The question addressed here is what pressure gives Zn2SnO4 (spinel) a shortest interatomic distance of 1.968 Å, allowing a deviation of 0.002 Å. It is answered by calculations with PBEsol in the unnamed code. Calculations are available only at -2, -1, 0, 0.3, 0.7, 1.5, 3, 5, 7.5 and 10 GPa.

The search begins at 0 GPa, where the result is 1.982 Å. The result up to this point is too high. Given that pressure usually brings the atoms closer together, the setting 0.7 GPa is taken next, and it gives 1.980 Å.

The last two runs, joined by a straight line, point to approximately 4.90 GPa. At 5 GPa, the closest available setting, the value is 1.968 Å. This value meets the target within the tolerance, and the search is therefore complete.